# Sb (R-3m): solving for the biaxial strain in the (0001) plane at a wanted maximum zone-centre phonon frequency without LO shift

Question: at what biaxial strain in the (0001) plane does the maximum zone-centre phonon frequency without LO shift of Sb (R-3m) reach 140.7 cm⁻¹, within 0.8 cm⁻¹? I answered this with PBE calculations in VASP 6.6.1. Only 0, +1.2, +2.4 and +3.6 % can be run, and nothing in between.

First run, at 0 %: 145.5 cm⁻¹.

Too high at the extreme setting means the remaining settings are all on one side. The next run uses +2.4 % and returns 134.9 cm⁻¹.

Fitting a line through the last two results puts the target near +1.1 %. I ran the nearest setting, +1.2 %: 140.3 cm⁻¹.

That is within the tolerance of the target, so the search stops here after three runs.